**SnPb2O4 (P4_2/mbc): the pressure that gives a wanted density**

Using VASP 6.6.1 and PBE, we sought the pressure at which the density of SnPb2O4 (P4_2/mbc) comes to 8.5 g/cm³, with a tolerance of 0.1 g/cm³. We can run at 0, 2, 4 and 6 GPa and at no other setting.

Starting at 0 GPa, we obtain 7.7 g/cm³. So far the result is too low, and pressure raises the density. The search therefore moves to 4 GPa, with 8.2 g/cm³.

A straight line through the last two runs reaches the target near 6.4 GPa. The nearest available setting, 6 GPa, gives 8.5 g/cm³. That matches 8.5 g/cm³ within tolerance, so the search stops here, after three runs.